## Tuning the minimum direct gap of Si2GeN4 (P2_1/m) through the biaxial strain in the (100) plane

The minimum direct gap of Si2GeN4 (P2_1/m) depends on the biaxial strain in the (100) plane. We look for the biaxial strain in the (100) plane that gives 3.834 eV, within 0.008 eV. For this we run GFN1-xTB calculations in tblite. Only a fixed set of settings is available. These are -0.5, 0, +0.5 and +1 %.

We start at 0 %. The result is 3.884 eV.
The result is above the target. We do not yet know the direction. A second run at -0.5 % gives 3.928 eV.
Draw a straight line through the last two results. It meets the target near +0.57 %. The closest setting we can use is +0.5 %, which gives 3.830 eV.
The tolerance is met. The search took three runs in total.

Every run from this section appears in the following table. The rows follow the order of the runs.

```
strain (%)  minimum direct gap (eV)
0                             3.884
-0.5                          3.928
0.5                           3.830
```